## Screening crystals of space group P4/mmm for a target elastic constant C11

The target was an elastic constant C11 of 398.2 GPa, within 9.0 GPa, and the candidates were 9 crystals of space group P4/mmm. I calculated them one at a time with PET-OMat-S in UPET 0.3.1.

Earlier calculations had given the mean nearest-neighbour distance for every candidate, listed below.

```
candidate,mean nearest-neighbour distance (Å)
Ge2TeS,2.8815
MnFe2Pt3,2.6945
Zn2AlCu3,2.5591
BaGa4Ag3,2.8202
MnFe2Ni9,2.4867
HfCrN2,2.1819
MnFe2Co,2.4479
NbInNi2,2.6677
FeCo6Pt,2.5130
```

Earlier results for crystals of space group P4/mmm showed that those with a larger mean nearest-neighbour distance mostly had a lower elastic constant C11, so I used that to guide the choice.

I started with Zn2AlCu3, which gave 126.0 GPa. The result fell short, so the next pick was MnFe2Co, which has a smaller mean nearest-neighbour distance (2.4479 Å). That gave 269.3 GPa. Since the value was too low, I went for HfCrN2, with a smaller mean nearest-neighbour distance of 2.1819 Å. It came out at 402.2 GPa. That was within the tolerance of the target, so this crystal was the one I was looking for.